**Searching crystals that contain magnesium for a given minimum optical phonon frequency**

Target: a minimum optical phonon frequency of 143.97 cm⁻¹, give or take 4.00 cm⁻¹. Candidates: 12 crystals that contain magnesium. Method: PBE in the unnamed plane-wave code, one crystal per run.

Known beforehand, the mean atomic mass of the candidates:

```
candidate             mean atomic mass (u)
CaMgZr2P4 (P4/mmm)                   46.34
MgHgS2 (P-4m2)                       72.25
Mg2Pd (antifluorite)                 51.68
MgGaInO4 (R3m)                       38.98
Mg3ZnO4 (Cmmm)                       25.29
MgCdSeS (P3m1)                       61.94
MgHgTeSe (P3m1)                     107.87
MgIn (WC type)                       69.56
Mg2ZnCdO4 (Amm2)                     36.30
MgAgP (P-62m)                        54.38
BaMgGa4 (Pmmm)                       73.42
Mg2SnO4 (spinel)                     33.05
```

For crystals that contain magnesium, earlier results point one way: a higher mean atomic mass mostly comes with a lower minimum optical phonon frequency. The choice of candidate follows this.

1. The first crystal calculated is MgHgTeSe. Result: 31.95 cm⁻¹.
2. Since that is too low, we pick a crystal with a lower mean atomic mass, namely MgAgP at 54.38 u. It gives 58.64 cm⁻¹.
3. The value falls short. A lower mean atomic mass should help, so Mg3ZnO4, at 25.29 u. It gives 142.82 cm⁻¹.

That matches the target of 143.97 cm⁻¹, so this crystal is the one, found after three runs.